# Tuning the Debye temperature of BP (zinc blende) by share of B replaced by Ga

At which share of B replaced by Ga does the Debye temperature of BP (zinc blende) reach 954.20 K, within 30.00 K? We answered this with calculations using PET-OMAD-S in UPET 0.3.1. The available runs are restricted to 0, 25, 50, 75 and 100 %, and intermediate settings were not computed.

The search began at 100 %, where the value is 400.46 K. With the first run at an extreme setting giving too low a value, there was only one way to go, and 50 % was run next, giving 570.41 K.

That step went the right way but not far enough, so we moved further to 25 %, which gives 723.83 K. Since the value moved toward the target without reaching it, we went on to 0 %, which yields 966.89 K. The result falls within the tolerance, so no further runs are needed. In total the search took four runs.